Screening crystals of space group R3m for a chosen minimum direct gap

The question in this part is which of 10 crystals of space group R3m has a minimum direct gap of 1.02 eV, within 0.10 eV, where the minimum direct gap is calculated for one candidate at a time with LAK in VASP 6.6.1. The table below gives the volume per atom for each candidate, taken from earlier calculations.

| candidate | volume per atom (Å³) |
|---|---|
| AlBAsN | 12.6 |
| HfZnP2 | 23.6 |
| MgSnN2 | 14.3 |
| TiSnPb2O6 | 13.3 |
| Si3Ge5 | 22.6 |
| GaInAs2 | 26.9 |
| Al2O3 | 9.1 |
| Mg2TeSe | 30.4 |
| InAlSb2 | 34.0 |
| ScZnInO4 | 13.0 |

Earlier results for crystals of space group R3m show that those with a larger volume per atom mostly have a smaller minimum direct gap, and this trend was used to guide the choice of candidates.

1. The first candidate is Al2O3, whose minimum direct gap comes out as 5.34 eV.
2. The value is above the target, so the search moves to a candidate with a larger volume per atom. This is InAlSb2, whose volume per atom is 34.0 Å³, and it gives 0.68 eV.
3. The last two results give a straight line that reaches the target at a volume per atom of roughly 32.2 Å³, and Mg2TeSe, whose volume per atom of 30.4 Å³ is nearest among those left, gives 2.56 eV.

This brings the search to an end without a result. The computed values and the rule behind the search point to a volume per atom from 30.4 Å³ to 34.0 Å³ for the crystal we want, and the list of untried candidates contains nothing in that window. The closest we came was InAlSb2, at 0.68 eV.